The band gap is calculated with HSE06@PBE in GPAW 26.7.0 for one candidate at a time, until one of 16 crystals of three elements gives 2.31 eV within 0.10 eV. All structures had been relaxed with rev-vdW-DF2 before the values were calculated.

The mean atomic mass, already known for each candidate, is listed below.

| candidate | mean atomic mass (u) |
|---|---|
| WTeSe (Pnnm) | 130 |
| AlPN2 (C2/m) | 21 |
| PbSnS2 (P4mm) | 98 |
| As2TeO2 (R3m) | 62 |
| Ca2SO (P-4m2) | 32 |
| GeSnO2 (Pnma) | 56 |
| W2SeS3 (Cm) | 90 |
| Sb4Te5Se (C2/m) | 120 |
| In2BrCl (Amm2) | 86 |
| LiSbO2 (P4mm) | 40 |
| Zn2GeSe3 (P3m1) | 73 |
| MoSeS (P-6m2) | 69 |
| Ge3SnI8 (P-6m2) | 113 |
| W3MoS8 (P-6m2) | 75 |
| Ge3Sn5O8 (P4mm) | 59 |
| HfSnO3 (R-3) | 69 |

For crystals of three elements, earlier calculations indicate that the band gap is mostly smaller where the mean atomic mass is higher. Candidates are selected with this in mind. A band gap of 0.66 eV is obtained for As2TeO2, the first candidate. Too low. A lower mean atomic mass is chosen next, that of AlPN2 (21 u), which yields 2.24 eV. The search among the crystals ends here, since this one fulfils the condition.